**Selecting a crystal by band gap from crystals that contain germanium**

This section looks among 13 crystals that contain germanium for one whose band gap lies within 0.20 eV of 0.90 eV. Each candidate was calculated in turn with HSE06 in VASP. Before these calculations, I relaxed the crystal structures with PBEsol.

Below, each candidate is listed with its mean atomic mass, which is already known.

| candidate | structure | mean atomic mass (u) |
|---|---|---|
| Ni4SiGe | Pmn2_1 | 55.91 |
| Hf2SiGeS2 | P-4m2 | 86.97 |
| GeSnTe2 | C2/m | 111.63 |
| Si2GeN4 | Cc | 26.40 |
| ReGe | P2_13 | 129.42 |
| Si2GeN4 | Pm | 26.40 |
| Si5GeN8 | Cc | 23.22 |
| Zn2Cd2GeSn3O12 | R3 | 48.82 |
| Sr4Ca4Ge3Sn | Pm | 70.62 |
| TiGeO4 | P-6m2 | 30.75 |
| MgGeO3 | C2/m | 28.99 |
| GeSn3O8 | R3m | 46.40 |
| Li4Ti2SiGeO10 | P-4m2 | 21.34 |

The choice was guided by earlier results for crystals that contain germanium, in which a higher mean atomic mass mostly came with a smaller band gap. I began with GeSn3O8, which gave 3.45 eV. This is too high, so I turned to a crystal with a higher mean atomic mass: Hf2SiGeS2, whose mean atomic mass is 86.97 u. It gave 0.00 eV. From the last two results, a linear estimate pointed to a mean atomic mass of about 76.39 u. Among the remaining candidates, Sr4Ca4Ge3Sn was closest, with 70.62 u, and its result was 0.77 eV. With this result inside the tolerance, this crystal is the one sought, found after three runs.